The aim was to find, among 10 crystals of space group Pmn2_1 that contain sulfur, one whose band gap is 1.928 eV to within 0.080 eV, calculating candidates one after another with r2SCAN in GPAW. Earlier calculations give the volume per atom of each candidate, listed below.

| candidate | volume per atom (Å³) |
|---|---|
| Zn2SeS | 20.9 |
| CdCu2GeS4 | 19.9 |
| Ga2SeS | 24.6 |
| GaCd2AgS4 | 23.5 |
| AlCuS2 | 18.6 |
| Li2CdGeS4 | 21.4 |
| Cu3AsS4 | 18.2 |
| CdAg2GeS4 | 23.0 |
| ZnCu2PbS4 | 20.7 |
| Cu2ZnSnS4 | 19.9 |

For crystals of space group Pmn2_1 that contain sulfur, earlier results show a larger band gap mostly where the volume per atom is larger, so this trend guides the search. For CdCu2GeS4, the first candidate, the band gap is 0.784 eV. Since the result is too low, we chose CdAg2GeS4, whose volume per atom is larger at 23.0 Å³, and obtained 1.042 eV. As this falls short of the target, we moved to Ga2SeS, a crystal with a larger volume per atom (24.6 Å³), which gives 1.883 eV. The result falls within the tolerance, so this is the crystal the search was looking for.